**Screening crystals of space group P4/mmm that contain nitrogen for a target longitudinal speed of sound**

Goal: among 11 crystals of space group P4/mmm that contain nitrogen, find one with a longitudinal speed of sound of 5.216 km/s within 0.100 km/s. The longitudinal speed of sound is computed with SevenNet-0 in SevenNet 0.13.0 for one candidate after another.

The candidates and their volumes per atom, taken from earlier calculations, are listed below.

| candidate | volume per atom (Å³) |
|---|---|
| Ti2CN | 9.854 |
| Fe2CoRhN | 11.368 |
| Mg6Cd2CN | 17.513 |
| ZrNbV2N4 | 10.410 |
| ZrHf2NbN4 | 11.746 |
| Zr2CN | 12.755 |
| HfGeN2 | 11.841 |
| TiNbN2 | 10.376 |
| ScInN2 | 12.300 |
| Nb2CN | 11.186 |
| Hf2CN | 12.099 |

Earlier results for crystals of space group P4/mmm that contain nitrogen show that those with a larger volume per atom mostly have a lower longitudinal speed of sound. This relation guides the choice among the candidates.

The first candidate is ScInN2, with a longitudinal speed of sound of 6.959 km/s. Since the result is above the target, I picked a crystal with a larger volume per atom: Zr2CN, at 12.755 Å³. It gives 7.737 km/s. With Zr2CN the result moved away from the target. So volume per atom alone does not settle it, and I continue. Since the result is above the target, I picked a crystal with a larger volume per atom: Mg6Cd2CN, at 17.513 Å³. It gives 5.211 km/s. This is the crystal I was looking for, so the search ends here.